To see where the mean nearest-neighbour distance of TaW4Mo3 (Cmmm) comes to 2.7453 Å within 0.0010 Å, I varied the strain along [010] under uniaxial stress and calculated each case with PET-OMat-S in UPET. Of all the settings, only -1, 0, +1 and +2 % are open to me for runs.

Starting at 0 %, I got a value of 2.7413 Å. The value was below the target. Since a single run doesn't show the direction, I made a second one at +1 %, which gave 2.7353 Å. From a linear estimate based on the last two results, the target should lie near -0.7 %. I ran the closest available setting, -1 %, and got 2.7477 Å. I ended without a setting that works. -1 % and 0 % are adjacent settings whose results bracket 2.7453 Å, yet both miss the tolerance. -1 % comes closest at 2.7477 Å, and interpolating linearly puts the target near -0.6 %.

For reference, this table lists every run from above in the order it was made.

| strain (%) | mean nearest-neighbour distance (Å) |
|---|---|
| 0 | 2.7413 |
| 1 | 2.7353 |
| -1 | 2.7477 |